Searching among crystals that contain sodium for a target elastic constant C13

The question in this part is which of 13 crystals that contain sodium has an elastic constant C13 of 60.7 GPa, within 3.0 GPa, where the elastic constant C13 is calculated for one candidate at a time with MACE-MPA-0 in MACE 0.3.16.

From earlier calculations, the formation energy is available for every candidate, as shown in the following table.

| candidate | structure | formation energy (eV/atom) |
|---|---|---|
| NaNdBiI | P4/mmm | -1.02 |
| NaTa2AgO6 | R3 | -2.49 |
| Na2SnBiAsS6 | P3 | -0.55 |
| NaGaSe2 | I-42d | -0.87 |
| NaTiSnBiO6 | R3 | -2.12 |
| NaGa6Pd | P4/mmm | -0.28 |
| Na4Tl2SeC | R-3m | 0.15 |
| Na2TaNbO6 | P4mm | -2.68 |
| NaSn2BiO6 | R3 | -1.69 |
| NaSbS2 | R-3m | -0.65 |
| Na2Mn2BiAs | P4mm | -0.15 |
| Na2CdSnO4 | P-6m2 | -1.48 |
| NaZr2BiO6 | R3 | -2.72 |

For crystals that contain sodium, earlier results indicate that a higher formation energy usually goes together with a lower elastic constant C13. This helped in deciding which candidate to try. Starting with Na2Mn2BiAs, the elastic constant C13 comes out as 19.8 GPa. Since the result is too low, I chose a crystal with a lower formation energy next, namely NaSn2BiO6 (-1.69 eV/atom), and it gives 60.8 GPa. This meets the target of 60.7 GPa within the tolerance, so the search ends with this crystal after two runs.